A survey of crystals that contain molybdenum for a target density

The question is which of 11 crystals that contain molybdenum has a density of 4.695 g/cm³, to within 0.300 g/cm³. The density is calculated for one candidate at a time with MACE 0.3.16 at the MACE-MPA-0 level.

The candidates, together with their mean atomic mass, already known, are set out below.

| candidate | structure | mean atomic mass (u) |
|---|---|---|
| TaCuWMo3 | R3m | 119.36 |
| RuMoN2 | P-3m1 | 56.26 |
| AlCu2Mo | P4/mmm | 62.51 |
| VAlMoGe3 | Cm | 65.29 |
| TaMo3N4 | P-3m1 | 65.60 |
| VMoTe2 | P-3m1 | 100.52 |
| WMo5 | P4/mmm | 110.60 |
| TiAl3Co3Mo | R-3m | 50.20 |
| Ti2NbMoO8 | C222 | 34.38 |
| MoP2 | Pa-3 | 52.63 |
| OsMoTe2Se2 | P2/m | 116.55 |

Which candidate to try is decided with reference to crystals that contain molybdenum, for which earlier work shows that a higher mean atomic mass is mostly accompanied by a higher density.

The calculation for VAlMoGe3, the first candidate, yields 7.174 g/cm³. Being too high, the result points towards a lower mean atomic mass. The choice falls on TiAl3Co3Mo (50.20 u), which gives 6.320 g/cm³. To lower the result, a candidate with a lower mean atomic mass is needed, and Ti2NbMoO8 (34.38 u) is calculated next, giving 4.397 g/cm³. This is the crystal that was sought, and the search ends after three runs.